Among 13 crystals of space group P6_3/mmc, we look for a linear thermal expansion coefficient at 300 K of 5.5 ×10⁻⁶/K, give or take 0.8 ×10⁻⁶/K. The candidates are calculated one after another using PBEsol in VASP 6.6.1. Earlier work has given us the Debye temperature for all candidates, shown in the following table.

```
candidate,elastic Debye temperature (K)
KZnAs,283.8
GaAuO2,347.9
Nb2AsC,555.5
BaAgSb,217.6
KNbS2,424.9
Ge,342.7
Li2CuP,527.9
Li3Sb,349.1
BaNa2,150.8
Li2CuAs,414.3
TaBeSi,511.6
KAuTe,169.6
Au,155.0
```

In earlier results for crystals of space group P6_3/mmc, Debye temperature and linear thermal expansion coefficient at 300 K mostly move in opposite directions: a higher Debye temperature tends to mean a smaller linear thermal expansion coefficient at 300 K.

For Au, the first candidate, we obtain 14.7 ×10⁻⁶/K.

With the result above the target, the next choice is KZnAs, which has a higher Debye temperature of 283.8 K. Its result is 20.7 ×10⁻⁶/K.

Against expectation, KZnAs ends up further from the target. The Debye temperature is only part of the picture, and the search continues. We need to come down, so we try a higher Debye temperature: Li2CuP at 527.9 K, which gives 16.4 ×10⁻⁶/K.

We need to come down, so we try a higher Debye temperature: Nb2AsC at 555.5 K, which gives 5.8 ×10⁻⁶/K.

That matches the target of 5.5 ×10⁻⁶/K, so this is the crystal we were looking for, found after four runs.